# Tuning the minimum direct gap of SnO2 (rutile) through the biaxial strain in the (001) plane

We search for the biaxial strain in the (001) plane that gives SnO2 (rutile) a minimum direct gap of 2.399 eV within 0.008 eV. The minimum direct gap is calculated with HSE06@PBE in GPAW. Before these calculations, the structures were relaxed with PBE. Only the settings -1.5, -1, -0.5 and 0 % are available for calculation.

A first calculation at 0 % gives 2.346 eV. At the starting setting, which lies at one end of the range, the value came out too low. All remaining candidates lie on one side of this setting. Of these, -1 % was run next. Its result is 2.447 eV.

From a straight line through the last two results, the target lies at about -0.52 %. The next run is at -0.5 % and gives 2.397 eV. The target is met within the tolerance. The search ends with this run.